### Matching a required net spin moment per atom within films that contain rhodium

This memo records a search among 13 films that contain rhodium for a net spin moment per atom of 0.5 μB within 0.1 μB, calculating one candidate at a time with PBE in FLEUR MaX-R8.1. Structures: relaxed in advance with PBEsol, not with the method used for these values. Density of states near the Fermi level for each candidate, from earlier calculations:

| candidate | crystal structure | film | DOS within 0.2 eV of the Fermi level (states/eV per atom) |
|---|---|---|---|
| Fe2CoRh(110) | P4/mmm | 8.2 Å | 0.7 |
| Ni2Cu2Rh(001) | – | 12 Å, Rh at the surface | 1.2 |
| CoRh(100) | – | 8 Å, Co at the surface | 1.4 |
| MnRh(110) | CsCl type | 12.7 Å | 0.9 |
| MnRh2Ge(110) | Heusler | 8.5 Å | 0.6 |
| CoRh2Ru(100) | – | 8 Å, Ru at the surface | 1.5 |
| CoNiRh2(100) | – | 8 Å, Ni at the surface | 1.5 |
| FePdRh2(110) | – | 8 Å, Fe at the surface | 1.3 |
| Zr2Fe3Rh5(110) | – | 10 Å, Zr at the surface | 1.0 |
| V2RhIr(110) | – | 8 Å, Rh at the surface | 1.2 |
| AlCoRh2(100) | – | 8 Å, Al at the surface | 1.1 |
| In2Fe3Rh5(110) | – | 10 Å, In at the surface | 0.7 |
| FeRh(110) | – | 10 Å, Fe at the surface | 0.9 |

Among films that contain rhodium, density of states near the Fermi level and net spin moment per atom mostly move in opposite directions in earlier results: a higher density of states near the Fermi level goes with a smaller net spin moment per atom. The search uses this.

MnRh(110) is calculated first. Its net spin moment per atom is 2.1 μB. The last value is too high. Moving to a higher density of states near the Fermi level, the next candidate is CoRh2Ru(100), with 1.5 states/eV per atom. It gives 0.5 μB. With 0.5 μB, CoRh2Ru(100) meets the target of 0.5 μB.